The biaxial strain in the (010) plane at which Sc2AlGaIn2N6 (Pm) attains an in-plane stress of 2.10 GPa, within 0.40 GPa, is sought through calculations with PBE in VASP 6.6.1. The computed data cover only the settings -1, -0.5, +0.5 and +1 %.

Run one, at -0.5 %, gives -2.08 GPa. The value so far is too low. Since more stretching needs more tensile stress, the next run uses +1 %, which gives 3.93 GPa. A straight line through the last two runs reaches the target at about +0.54 %, and the nearest available setting, +0.5 %, gives 2.01 GPa. The target is reached at +0.5 %, with 2.01 GPa, after three runs.